The question here is which of 12 films with (11-20) faces has an ionisation energy of 5.72 eV, within 0.06 eV. I calculated the ionisation energy for one candidate at a time with PBEsol in Quantum ESPRESSO 7.5. Earlier calculations provide the following values of the mean nearest-neighbour distance for the candidates.

```
candidate,crystal structure,film,mean nearest-neighbour distance (Å)
GaInN2(11-20),R3m,10.1 Å,1.960
In2PN(11-20),P3m1,3.8 Å,2.157
CdZnS2(11-20),R3m,9.9 Å,2.339
ZnCdTe2(11-20),P3m1,4.4 Å,2.612
ZnPbPN(11-20),P3m1,3.8 Å,2.063
LiAlO2(11-20),R-3m,5.6 Å,1.846
Sn5Se4S(11-20),R-3m,8.4 Å,2.726
Cd2HgTe2Se(11-20),P3m1,4.5 Å,2.662
AlGa4As5(11-20),R3m,6.0 Å,2.443
Ti2NiPtGe2(11-20),R3m,8.1 Å,2.389
Mg2AsI(11-20),P3m1,6.2 Å,2.630
SrMg2Bi2(11-20),P-3m1,4.8 Å,2.968
```

For films with (11-20) faces, earlier results indicate that the ionisation energy is mostly lower where the mean nearest-neighbour distance is larger. I chose the candidates accordingly.

1. A first calculation for Ti2NiPtGe2(11-20) gave 4.24 eV.
2. This is too low, so I turned to a crystal with a smaller mean nearest-neighbour distance: LiAlO2(11-20), whose mean nearest-neighbour distance is 1.846 Å. It gave 5.94 eV.
3. A straight line through the last two results put the target at a mean nearest-neighbour distance of about 1.916 Å. Of the remaining candidates, GaInN2(11-20) came nearest (1.960 Å) and gave 5.35 eV.

The search ended without a match. From the results so far and the rule that guided the search, the wanted crystal should have a mean nearest-neighbour distance between 1.846 Å and 1.960 Å, yet none of the untried candidates falls in that range. The closest result was that of LiAlO2(11-20), at 5.94 eV.